This search covers 13 films that contain caesium. The target is a surface energy of 0.23 J/m², with a tolerance of 0.01 J/m², and I calculate the candidates singly with PET-OMat-S in UPET. Before choosing, I collected the mean nearest-neighbour distance of each candidate from earlier calculations, as shown in the following table.

```
candidate           crystal structure    film  mean nearest-neighbour distance (Å)
Cs2KScCl6(110)                  Fm-3m  11.7 Å                                2.784
CsTlICl(110)                     P4mm  10.6 Å                                3.212
CsGaS2(001)                      C2/c   8.3 Å                                2.566
Cs3BrCl2(11-20)                 P-3m1   9.9 Å                                3.427
Cs3NbAl2C3(10-10)               P-62m   5.4 Å                                2.404
CsVAs2Te7(100)                     C2  15.9 Å                                2.724
Cs2CdCl4(100)                  I4/mmm   5.4 Å                                2.837
CsRb3CuIrC4(11-20)               P3m1   5.5 Å                                2.116
CsCrS2(11-20)                    R-3m   7.3 Å                                2.616
Cs2Ni3Se4(110)                   Fmmm   8.1 Å                                2.596
CsAuBr3(100)                   I4/mmm   4.0 Å                                2.721
Cs2CaZnBr6(110)                 Fm-3m  15.7 Å                                2.842
CsBaI3(100)                      Pnma   9.1 Å                                3.522
```

Earlier results for films that contain caesium indicate that the surface energy tends to be lower when the mean nearest-neighbour distance is larger, so I chose candidates with this in mind.

1. Starting with Cs2CdCl4(100), I get 0.10 J/m² for the surface energy.
2. The value is too low. So the next pick is CsGaS2(001), whose mean nearest-neighbour distance is smaller, at 2.566 Å. It gives 0.33 J/m².
3. From a linear estimate over the last two runs, the mean nearest-neighbour distance should be about 2.684 Å. The closest remaining candidate is CsAuBr3(100) at 2.721 Å, which gives 0.08 J/m².
4. Drawing a straight line through the two latest results suggests a mean nearest-neighbour distance of roughly 2.628 Å. The closest remaining crystal is CsCrS2(11-20), at 2.616 Å, which yields 0.23 J/m².

With this result, I have found the crystal I was looking for, after four runs.